Sought: the pressure at which the lattice parameter a of LiInO2 (I4_1/amd) reaches 4.3176 Å, within 0.0050 Å. This is answered by calculations with PET-MAD-S 1.6 in UPET. The available settings are limited to 0, 5, 10 and 20 GPa.

First, 20 GPa is tried, giving 4.2148 Å.

So far the result is too low. It is known that pressure usually shortens the lattice parameters. The next setting was therefore 5 GPa, which gave 4.2977 Å.

The last two runs, joined by a straight line, point to about 1.4 GPa. At 0 GPa, the nearest available, 4.3187 Å is obtained.

This is close enough to the target. The search was completed in three runs.